## Selecting from crystals of two elements by band gap

Which of 12 crystals of two elements has a band gap of 3.4 eV, within 0.1 eV? The band gap is calculated with PBE+U in Elk, one candidate at a time. Relaxation of the structures had been done with PBEsol ahead of these runs.

Each candidate's mean atomic mass is known in advance and listed below.

| candidate | mean atomic mass (u) |
|---|---|
| CuCl (zinc blende) | 49.50 |
| CuCl (wurtzite) | 49.50 |
| HfO2 (fluorite) | 70.16 |
| ZnS (zinc blende) | 48.72 |
| MgS (zinc blende) | 28.18 |
| AgCl (wurtzite) | 71.66 |
| BeS (zinc blende) | 20.54 |
| AuCl (wurtzite) | 116.21 |
| LiCl (wurtzite) | 21.20 |
| CuCl (rock salt) | 49.50 |
| CdS (zinc blende) | 72.23 |
| ZrO2 (fluorite) | 41.07 |

Earlier results for crystals of two elements show that those with a higher mean atomic mass mostly have a smaller band gap. This guides the choice. Starting with CdS gives 1.1 eV. Too low. Turning to a lower mean atomic mass, the next candidate is MgS (28.18 u), which gives 3.5 eV. This is the crystal that was looked for. It meets 3.4 eV, and the search needed two runs.